Finding the biaxial strain in the (0001) plane that gives Ba2H3NO6 (P-62m) the wanted volume per atom

Question: at which biaxial strain in the (0001) plane does Ba2H3NO6 (P-62m) reach a volume per atom of 12.96 Å³, to within 0.03 Å³? The answer comes from WC calculations run in SIESTA. The available runs cover 0, +1.2, +2.4 and +3.6 %, and nothing in between or beyond.

A first calculation at 0 % comes out at 12.75 Å³. The value so far is too low. Since stretching a crystal usually gives it more volume, the next setting to try is +2.4 %, which gives 13.17 Å³.

A straight line through the last two runs reaches the target at about +1.2 %. The nearest available setting is +1.2 %, which gives 12.96 Å³. This lands within the tolerance around the target of 12.96 Å³, so no further runs are needed.

Here are all the runs described above, in the order they were made.

| strain (%) | volume per atom (Å³) |
|---|---|
| 0 | 12.75 |
| 2.4 | 13.17 |
| 1.2 | 12.96 |